The aim is to find the pressure at which the density of TaWTe3S (P3m1) reaches 9.793 g/cm³, within 0.040 g/cm³. Calculations with vdW-DF-C09 in SIESTA 5.4.2 are used to answer this. The choice is limited to 0, 2, 4 and 6 GPa, because runs were possible only at these settings.

The first run, at 0 GPa, gives 9.182 g/cm³.

Up to this point the value was too low. It is known that pressure raises the density, so the search moved to 4 GPa and obtained 9.788 g/cm³.

This is within the tolerance, so the search ended after two runs.